### Matching a target elastic constant C11 among crystals of space group P3m1 that contain carbon

The search looked for an elastic constant C11 of 349.76 GPa, within 8.00 GPa, among 11 crystals of space group P3m1 that contain carbon. Each candidate was calculated in turn in the unnamed plane-wave code at the r2SCAN level.

Below, each candidate is listed with its formation energy, taken from earlier calculations.

| candidate | formation energy (eV/atom) |
|---|---|
| Hf2VCN2 | -1.42 |
| V2WCN2 | -0.87 |
| TiVCN | -1.08 |
| TaVC | -0.61 |
| GeC | 0.31 |
| Si5SnC6 | -0.07 |
| Hf2NbC2N | -1.23 |
| TiNb2GeC4 | -0.01 |
| WMoC | -0.05 |
| Hf2WCN2 | -0.94 |
| TiSiC2 | -0.29 |

Earlier results for crystals of space group P3m1 that contain carbon showed that those with a higher formation energy mostly had a lower elastic constant C11, and this guided the choice of candidates.

First, TiNb2GeC4 was taken, giving an elastic constant C11 of 283.05 GPa. Too low. The search moved to a lower formation energy and chose TaVC, at -0.61 eV/atom, which gave 470.06 GPa. From the last two results, a straight line gave a formation energy of about -0.22 eV/atom for the target. TiSiC2, at -0.29 eV/atom, was the nearest remaining crystal and gave 353.57 GPa. This was the crystal sought, and the search ended after three runs.